This search goes through 11 crystals that contain lead for an elastic constant C12 of 33 GPa, within 3 GPa. MACE-MPA-0 calculations in MACE treat one candidate at a time.

From earlier calculations, the volume per atom is known for every candidate:

<table>
<tr><th>candidate</th><th>volume per atom (Å³)</th></tr>
<tr><td>CaNb2PbO6 (P4/mmm)</td><td>13.48</td></tr>
<tr><td>SrNbCrPbO6 (F-43m)</td><td>13.08</td></tr>
<tr><td>CuPbS2 (P4/mmm)</td><td>20.89</td></tr>
<tr><td>SrZr2PbO6 (Fm-3m)</td><td>14.85</td></tr>
<tr><td>Mg2PbP2 (P-4m2)</td><td>22.06</td></tr>
<tr><td>Ge5Sn4Pb (R3m)</td><td>29.86</td></tr>
<tr><td>SnPbB2O6 (R-3)</td><td>12.55</td></tr>
<tr><td>LiRePb2O6 (Fm-3m)</td><td>12.89</td></tr>
<tr><td>VPbB2O6 (R-3)</td><td>11.60</td></tr>
<tr><td>Pb6Te5Se (P-3m1)</td><td>34.50</td></tr>
<tr><td>Li6PtPb2 (P-62m)</td><td>18.73</td></tr>
</table>

For crystals that contain lead, earlier results link a larger volume per atom to a lower elastic constant C12 in most cases, which helps pick the next candidate. For SrZr2PbO6, the first candidate, the elastic constant C12 comes out as 85 GPa. That is too high, so the next candidate has a larger volume per atom: Ge5Sn4Pb, at 29.86 Å³. It gives 31 GPa. That matches 33 GPa within the tolerance. The search stops after two runs.